We search for the strain along [010] under uniaxial stress that sets the transverse strain of CsBa (C2/m) to 0.12 % within 0.03 %. Each run uses PBEsol in GPAW 26.7.0. Calculations are available only at -1, -0.5, +0.5 and +1 %.

We start at +0.5 %. This gives −0.14 %. The result to date is too low. The next step follows from the fact that a crystal that is stretched in one direction usually shrinks across it. Setting −1 % gives 0.32 %. We draw a straight line through the last two results. It reaches the target at about −0.35 %. At −0.5 %, the nearest option, we obtain 0.14 %. This is within the tolerance, so no further run is needed.